### Finding the pressure that sets the density of ZrHfPb2O6 (P4/mmm)

Goal: find the pressure that gives ZrHfPb2O6 (P4/mmm) a density of 9.526 g/cm³, to within 0.010 g/cm³. Each run is a PBEsol calculation in VASP 6.6.1. We can only run the calculations at 0, 2, 4 and 6 GPa.

At 0 GPa, the first run gives 9.227 g/cm³. Because pressure raises the density, a result that is too low calls for a move toward 2 GPa. That run gives 9.331 g/cm³. A straight line through the last two runs reaches the target near 5.8 GPa. The closest available setting is 6 GPa, which gives 9.526 g/cm³. That matches 9.526 g/cm³ within the tolerance, and the search is done.